We search for the biaxial strain in the (0001) plane that brings the volume per atom of TaMoS4 (P-6m2) to 17.29 Å³ within 0.08 Å³, using PBE+D3(BJ) in VASP. The setup permits calculations at -2.4, -1.2, 0, +1.2 and +2.4 % and at no other settings.

The search begins at 0 %, which gives 18.03 Å³.
The current result is too high, and stretching a crystal usually gives it more volume. The search therefore tries -1.2 % next and obtains 17.66 Å³.
A linear estimate from the last two results points to roughly -2.4 %, so the next run goes to -2.4 %, the closest available setting, and returns 17.29 Å³.
That meets the target of 17.29 Å³ within the tolerance, and the search stops.